The question here is at which biaxial strain in the (0001) plane the band gap of ScGaN2 (P3m1) reaches 3.761 eV, within 0.040 eV. Calculations with HSE06 in VASP answer it. The crystal structures themselves had been relaxed beforehand with a different method, PBEsol. Since the calculations can only be done at -3, -1.5, 0, +1.5 and +3 %, the question really comes down to which of these settings gets closest.

At 0 %, the starting point, the result is 3.494 eV. This is below the target. With only one point it is not clear in which direction to move, so I tried +3 % next, which gives 2.657 eV. If the value changed linearly, the target would be reached near -1.0 %. So the next run is at -1.5 %, the nearest setting available, giving 3.669 eV. This is closer, but still short of the target. So I went on to -3 %, which gives 3.760 eV. Since this is within the tolerance, the search is finished, with four runs in total.